**Search among sheets that contain gallium for a target band gap**

We look for a crystal among 14 sheets that contain gallium with a band gap of 1.70 eV, to within 0.07 eV. Each run covers one candidate, with PBE+D3(BJ) in GPAW.

The table lists the mean nearest-neighbour distance of each candidate as obtained in earlier calculations.

```
candidate                         form  mean nearest-neighbour distance (Å)
Ga3InSe2S2                    2 layers                               2.4207
GaInS2       parallel, S over a hollow                               2.4466
GaTeCl                    single layer                               2.3619
GaSbTeSe2                     3 layers                               2.7584
Ga3TeSe2                      2 layers                               2.4957
GaInSeS           parallel, Se over In                               2.5081
ScGaS3                        2 layers                               2.3503
Ga2SeS             parallel, S over Ga                               2.4193
Ga2In4TeSe5                   2 layers                               2.5978
GaCuSb2Se5                single layer                               2.6890
GaInSe3                       3 layers                               2.5143
GaInTeSe       turned 180°, Te over In                               2.6427
GaSb                      single layer                               2.5589
GaInTe2        turned 180°, Te over Te                               2.6902
```

Earlier results for sheets that contain gallium show that those with a larger mean nearest-neighbour distance mostly have a smaller band gap. This guides the choice.

The first calculation, for GaSb, gives 0.00 eV.

Since the value is too low, we pick GaTeCl, whose mean nearest-neighbour distance is smaller at 2.3619 Å. The result is 2.31 eV.

Linear estimate from the last two results: mean nearest-neighbour distance about 2.4139 Å. Nearest remaining: Ga2SeS, with 2.4193 Å, giving 1.68 eV.

The target of 1.70 eV is met, and the search ends with this crystal.